### A step-by-step search among crystals of the Cu3Au type that contain iridium for a target lattice parameter a

Here is our question. Which of 12 crystals of the Cu3Au type that contain iridium has a lattice parameter a of 3.7965 Å, within 0.0060 Å? We calculate the lattice parameter a for one candidate at a time, using PBEsol in the unnamed code.

The table below lists the mean atomic mass of every candidate. These values are already known.

| candidate | mean atomic mass (u) |
|---|---|
| NbIr3 | 167.4 |
| IrRu3 | 123.9 |
| GdIr3 | 183.5 |
| HfIr3 | 188.8 |
| PdIr3 | 170.8 |
| FeIr3 | 158.1 |
| PtIr3 | 192.9 |
| TiIr3 | 156.1 |
| ZrIr3 | 167.0 |
| Ir3Si | 151.2 |
| TaIr3 | 189.4 |
| VIr3 | 156.9 |

Earlier results for crystals of the Cu3Au type that contain iridium show a trend. Those with a higher mean atomic mass mostly have a larger lattice parameter a. We use this to guide our choice. We start with NbIr3. The calculation gives 3.8815 Å. The target is lower than this. We move to a crystal with a lower mean atomic mass. That is Ir3Si, at 151.2 u. The result is 3.7915 Å. This crystal fits. The search is over.